## The ionisation energy of films with (010) faces and the search for a given value

The question was which of 10 films with (010) faces has an ionisation energy of 7.68 eV, within 0.08 eV. The ionisation energy had to be calculated with PBE in GPAW 26.7.0 for one candidate at a time. Before these calculations, the structures were relaxed with r2SCAN.

The table below lists the band gap of each candidate, as known from earlier calculations.

| candidate | crystal structure | film | band gap (eV) |
|---|---|---|---|
| Ga3Sb2As(010) | Imm2 | 6.3 Å | 0.15 |
| CaCl2(010) | Pnnm | 6.5 Å | 5.26 |
| Au2O3(010) | Fdd2 | 12.8 Å | 0.28 |
| Ta2O5(010) | Cmmm | 19.7 Å | 0.80 |
| SnSiO4(010) | Cmmm | 9.7 Å | 1.35 |
| Al4GaAs5(010) | Cm | 8.0 Å | 1.16 |
| Al2GaSb2As(010) | Imm2 | 6.4 Å | 0.18 |
| AlGa3P2N2(010) | Cm | 8.8 Å | 1.41 |
| AlGaIn2P4(010) | Cm | 4.0 Å | 2.03 |
| In3SbP2(010) | Imm2 | 12.9 Å | 0.47 |

Earlier results for films with (010) faces show that those with a larger band gap mostly have a higher ionisation energy. I used this to guide the choice of candidates. For Ga3Sb2As(010), the first candidate, the result was 4.80 eV. As the value was too low, I moved to AlGaIn2P4(010), whose band gap of 2.03 eV is larger. It gave 5.52 eV. To bring the value up, the next crystal needed a larger band gap. I took CaCl2(010), with 5.26 eV, and the result was 7.63 eV. This is the crystal sought. The search took three runs in total.